The question here is what pressure brings the mean nearest-neighbour distance of HfSiC2 (P3m1) to 1.936 Å, within 0.001 Å. Runs with PBEsol in SIESTA are used to find it. The settings covered by the runs are 0, 2, 4 and 6 GPa. No other settings can be checked with this data.

Starting at 0 GPa, the calculation gives 1.956 Å. The current value is too high, and pressure usually brings the atoms closer together. The search therefore moves to 2 GPa, which gives 1.949 Å. From a straight line through the last two points, the target lies at about 5.7 GPa. The run at 6 GPa, which is closest to that, gives 1.936 Å. Since this falls within the tolerance, the search is complete.

All runs from this section appear in the table that follows, listed in the order they were made.

\begin{tabular}{lr}
\hline
pressure (GPa) & mean nearest-neighbour distance (Å) \\
\hline
0 & 1.956 \\
2 & 1.949 \\
6 & 1.936 \\
\hline
\end{tabular}